## Search over the pressure for a target lattice parameter a of Li2Te (antifluorite)

Calculations with r2SCAN in VASP are used to find the pressure at which Li2Te (antifluorite) has a lattice parameter a of 6.39 Å, to within 0.01 Å. No settings other than 0, 0.5, 1 and 1.5 GPa were considered in the runs.

The search is started at 0 GPa, which gives 6.50 Å. So far the value is too high. 1 GPa is tried next, since pressure usually shortens the lattice parameters. It gives 6.42 Å.

The target is estimated at about 1.38 GPa by a straight line through the last two points. A run at 1.5 GPa, the nearest available setting, gives 6.39 Å. This result lies within the tolerance, so no further runs are made.